For CaMgAl8Co2 (Cmmm), the density is to be brought to 3.06 g/cm³, within 0.01 g/cm³, by choice of biaxial strain in the (001) plane. Each run is a calculation with PBE in VASP. The set of settings for which results can be obtained is limited to -1, 0, +1 and +2 %.

A first calculation at 0 % returns 3.09 g/cm³. With the value too high, the next setting is chosen on the side indicated by physics: stretching a crystal usually lowers its density. This gives +2 %, with the result 3.03 g/cm³.

A straight line through the last two runs reaches the target at about +1.0 %. The nearest available setting is +1 %, which gives 3.06 g/cm³. The deviation from the target 3.06 g/cm³ is within the tolerance. The search ends here.